**Finding the strain along [1-100] under uniaxial stress at which B (R-3m) reaches a set transverse strain**

Sought is the strain along [1-100] under uniaxial stress that brings the transverse strain of B (R-3m) to -0.316 %, to within 0.040 %, as calculated with PET-MAD-S 1.6 in UPET. Results can be obtained for -3, -1.5, +1.5 and +3 %, and for no other settings.

Run one is made at +1.5 % and gives -0.173 %. So far the result is too high, and a crystal that is stretched in one direction usually shrinks across it. This points to +3 % as the next setting. It gives -0.329 %.

That result is close enough to the target of -0.316 %, and the search stops after two runs. For exactly -0.316 %, interpolation between the runs suggests about +2.88 %.